Using MACE-MPA-0 in MACE, the biaxial strain in the (0001) plane is varied until the mean nearest-neighbour distance of ScInO3 (R32) lies within 0.003 Å of 2.098 Å. The available settings were limited to -4.5, -3, -1.5 and 0 %.

Starting at 0 %, the calculation gives 2.120 Å. So far the result is too high, and because stretching a crystal usually moves its atoms apart, the search moves to -3 %. There the calculation gives 2.092 Å.

Between -3 % and 0 % the value crosses the target. The next run, at -1.5 %, gives 2.105 Å. None of the settings meets the tolerance. The results for -3 % and -1.5 %, which are neighbours, lie on either side of 2.098 Å. Closest is -3 % with 2.092 Å, and linear interpolation between the two places the target near -2.3 %.